For YZnPO (R-3m), the biaxial strain in the (10-10) plane is adjusted until the calculated volume per atom lies within 0.03 Å³ of 15.78 Å³. All runs use PBEsol in SIESTA 5.4.2. The set of permitted settings is restricted to -1.6, -0.8, 0, +0.8 and +1.6 %.

Run 1: at 0 %, result 16.11 Å³. The current result is too high, and stretching a crystal usually gives it more volume. The search therefore moves to -0.8 %. Result: 15.94 Å³.

Assuming a straight line through the last two results, the target lies near -1.55 %. The run is made at the closest available setting, -1.6 %, and gives 15.78 Å³. The deviation from 15.78 Å³ is within the tolerance. The search is complete after three runs.

Every run from the preceding description appears in the table below, in sequence.

```json
[
  {"strain (%)": 0, "volume per atom (Å³)": 16.11},
  {"strain (%)": -0.8, "volume per atom (Å³)": 15.94},
  {"strain (%)": -1.6, "volume per atom (Å³)": 15.78}
]
```